Among 11 crystals that contain selenium, which one reaches a bulk modulus of 60 GPa, within 1 GPa? Candidates are calculated one by one with Stillinger-Weber in LAMMPS. From earlier calculations, the mean nearest-neighbour distance of each candidate is already known:

```
candidate           mean nearest-neighbour distance (Å)
CdHg3TeSeS2 (Amm2)                               2.5843
ZnHg5Te3Se3 (Cm)                                 2.6383
Hg5TeSe2S2 (Imm2)                                2.6058
Hg6SeS5 (P3m1)                                   2.5423
Cd3Hg3Se2S4 (Cm)                                 2.5447
Zn8TeSe3S4 (Pm)                                  2.3976
Cd5HgSeS5 (P3m1)                                 2.5330
Zn8Cd2TeSeS8 (Pm)                                2.3838
Cd6TeSe3S2 (Cm)                                  2.5841
ZnHg3Se4 (P3m1)                                  2.5577
Zn3Hg2TeSe2S2 (Pm)                               2.4615
```

To pick the next candidate, it helps that earlier results for crystals that contain selenium show the bulk modulus mostly falling as the mean nearest-neighbour distance rises: a larger mean nearest-neighbour distance tends to mean a lower bulk modulus.

The first candidate is ZnHg3Se4, and its bulk modulus comes out as 55 GPa. With the last result too low, Hg6SeS5 follows (mean nearest-neighbour distance 2.5423 Å, which is smaller), and it gives 65 GPa. Based on a straight line through the previous two results, a mean nearest-neighbour distance of about 2.5500 Å should do it. That makes Cd3Hg3Se2S4 (2.5447 Å) the best choice left, and it gives 60 GPa. Done: Cd3Hg3Se2S4 gives 60 GPa, close enough to 60 GPa, after three runs.